We screen 12 crystals of space group P3m1 that contain sulfur for a volume per atom of 21.4 Å³, allowing 0.4 Å³, with sequential PET-OMAD-S calculations in UPET 0.3.1. The candidates and their known mean atomic mass are as follows.

| candidate | mean atomic mass (u) |
|---|---|
| Zn2Cd4TeS5 | 72.4 |
| Zn3Cd3TeS5 | 68.4 |
| Zn2BeS3 | 39.3 |
| ZnBeS2 | 34.6 |
| SnPb2SeS2 | 112.7 |
| Zn3HgSeS3 | 71.5 |
| Zn3Cd2Hg3S8 | 80.0 |
| Cd3SeS2 | 80.1 |
| Zn3Se2S | 64.4 |
| Al2CS | 24.5 |
| Mg2ZnCd3Se5S | 73.2 |
| ZnBe2Cd3Se5S | 70.6 |

Earlier results for crystals of space group P3m1 that contain sulfur show that those with a higher mean atomic mass mostly have a larger volume per atom, and this guides the choice of candidates.

The search begins with ZnBe2Cd3Se5S, which yields 22.7 Å³. To bring the value down, we move to Zn3Se2S, which has a lower mean atomic mass (64.4 u). Its result is 21.3 Å³. This makes it the crystal sought, and the search stops here.